At which biaxial strain in the (010) plane does the mean nearest-neighbour distance of AgBi2 (Cmcm) reach 3.0648 Å, within 0.0020 Å? Calculations with PET-OMat-S in UPET answer this. Only a discrete set of settings can be examined here, namely -2.4, -1.2, 0, +1.2 and +2.4 %.

Starting at 0 %, we find 3.0818 Å.

Too high, then. To learn which way the value moves, a second run is made at -1.2 %, yielding 3.0913 Å.

A straight line through the last two points meets the target at about +2.1 %. The nearest available setting, +2.4 %, yields 3.0660 Å.

This lies within the tolerance of the target, so the search ends after three runs.